Finding the biaxial strain in the (010) plane at which WMo3Se8 (Imm2) reaches a target effective electron mass

The aim is to find the biaxial strain in the (010) plane at which WMo3Se8 (Imm2) has an effective electron mass of 1.025 mₑ, to within 0.007 mₑ. The runs use GFN1-xTB in tblite. The choice is limited to 0, +1.2, +2.4 and +3.6 %. Settings in between can't be run.

Run one is at 0 % and yields 1.071 mₑ. We started at the end of the range, and the result came out too high. That leaves settings on one side only. Next is +1.2 %, which gives 1.023 mₑ. This meets the target, and we stop. By interpolation between the runs, the exact target of 1.025 mₑ would lie at about +1.15 %.